# Tuning the shear modulus of In6As5P (Cm) by share of In replaced by Al

At which share of In replaced by Al does the shear modulus of In6As5P (Cm) come to 35 GPa? The answer is found by calculations with PET-OMat-S in UPET. A deviation of up to 1 GPa is accepted. Runs are possible only at the following settings: 0, 33.3, 66.7, 83.3 and 100 %.

The search starts at 100 %. The result is 41 GPa.

The first run used the setting at one end of the range, and its value is too high. Only settings on one side of it remain. The next run uses 66.7 %. It gives 35 GPa. The target of 35 GPa is reached within the tolerance. The search stops after two runs.